Choice of biaxial strain in its plane for a target electron affinity of GaInSeS (single layer)

Target: an electron affinity of 4.07 eV for GaInSeS (single layer), within 0.01 eV. The biaxial strain in its plane is varied, and each run is calculated with r2SCAN in GPAW 26.7.0. Runs can be made at -1, -0.5, 0, +0.5 and +1 % and at no other settings.

The run at +0.5 % comes first and gives 4.22 eV.
Too high, and the direction is not yet known. A probe at +1 % gives 4.29 eV.
A straight line through the last two runs reaches the target at about -0.57 %. The nearest available setting, -0.5 %, gives 4.07 eV.
This is within tolerance of the target, 4.07 eV, and the search ends after three runs.